### Volume per atom of ZnCdSe2 (R3m) as a function of biaxial strain in the (0001) plane

At which biaxial strain in the (0001) plane does the volume per atom of ZnCdSe2 (R3m) reach 28.3 Å³, within 0.1 Å³? PW91 calculations in SIESTA 5.4.2 are used to find out. No settings other than 0, +1.5, +3 and +4.5 % can be run.

The first run, at +1.5 %, gives 27.3 Å³.

The value so far is too low. Since stretching a crystal usually gives it more volume, the next run uses +3 %, which gives 27.8 Å³.

A linear estimate from the last two points gives about +4.5 %. The closest setting available, +4.5 %, gives 28.3 Å³.

This meets the target within the tolerance, which ends the search.